Finding the thickness of a film with (100) faces that gives VNi2 (Immm) the density of states near the Fermi level we want

Suppose we want the density of states near the Fermi level of VNi2 (Immm) to be 1.47 states/eV per atom, give or take 0.02 states/eV per atom. What thickness of a film with (100) faces is needed? Calculations with r2SCAN, using the unnamed code, will tell us. Runs are possible at 3.7, 5, 6.2 and 7.5 Å, and at no other settings in between or beyond these.

A first run at 7.5 Å returns 0.98 states/eV per atom.

Our first run sat at one end of the range of settings, and the value it gave was too low. The only way forward is towards the other end, so we try 6.2 Å next and obtain 1.10 states/eV per atom.

We moved in the right direction, but not by enough. The next run is further on, at 5 Å, and gives 1.31 states/eV per atom.

That step was in the right direction but fell short, so we continue to 3.7 Å, which gives 1.47 states/eV per atom.

This is within the tolerance, so the search ends here.